# Screening bismuth-doped crystals for a chosen value of substitution energy

Using SevenNet-0 in SevenNet, we calculate the substitution energy of 13 bismuth-doped crystals one at a time until one reaches 7.17 eV, within 0.30 eV.

The following table gives the distance to the site's neighbours of every candidate, as found in earlier calculations.

```
candidate   crystal structure                             defect  mean distance to neighbours (Å)
BeCd2Te3                 P3m1         Bi-doped, cell of 24 atoms                           2.7676
Ca4SiGe                P4/mmm         Bi-doped, cell of 24 atoms                           3.2862
LiNbO3                    R3c         Bi-doped, cell of 40 atoms                           2.3756
HfNi2Si2               I4/mmm         Bi-doped, cell of 25 atoms                           2.5647
TaN                   WC type         Bi-doped, cell of 36 atoms                           2.4693
InCo3SnS2                R-3m         Bi-doped, cell of 28 atoms                           2.7278
CdO                 rock salt         Bi-doped, cell of 32 atoms                           2.4175
ZrHfO4                  P-4m2         Bi-doped, cell of 24 atoms                           2.2683
CaCu2O3                  Pmmn         Bi-doped, cell of 48 atoms                           2.2705
Re3MoTe4S4                R3m         Bi-doped, cell of 48 atoms                           2.8018
Ba2TiRuO6              P4/mmm         Bi-doped, cell of 40 atoms                           2.2421
Zr3TiTe8                    –  Bi-doped, sheet, cell of 36 atoms                           2.9371
PtGe2                    Pnnm         Bi-doped, cell of 24 atoms                           2.8287
```

Since earlier results for bismuth-doped crystals show that a larger distance to the site's neighbours mostly comes with a lower substitution energy, we choose the next candidate with this in mind.

1. For the first candidate, Bi-doped Ca4SiGe, the calculation gives -0.65 eV.
2. The result is too low, so we pick Bi-doped LiNbO3, which has a smaller distance to the site's neighbours of 2.3756 Å. Its calculation gives 3.85 eV.
3. That is too low, so the next candidate should have a smaller distance to the site's neighbours: Bi-doped ZrHfO4, with 2.2683 Å, which gives 7.21 eV.

We have therefore found the crystal in question and can stop here.